**Finding the biaxial strain in the (001) plane that gives CdTe (rock salt) a chosen Fermi velocity**

Let's find the biaxial strain in the (001) plane at which the Fermi velocity of CdTe (rock salt) hits 5.46 ×10⁵ m/s, within 0.04 ×10⁵ m/s. We use PySCF 2.15.1 with revPBE for each run. We took the structures as relaxed with r2SCAN and did not relax them again. Keep in mind that runs are possible only at -4.5, -3, -1.5 and 0 %, and at no other setting.

Starting at -4.5 %, we get 6.38 ×10⁵ m/s. Starting at the edge of the available settings gave a value above what we want. Nothing lies past that edge, so the search can only continue inward, with -3 %. That run gives 5.76 ×10⁵ m/s. The last step helped but didn't go far enough. At -1.5 %, further along, we get 5.47 ×10⁵ m/s. This is close enough to 5.46 ×10⁵ m/s, and we can stop after three runs.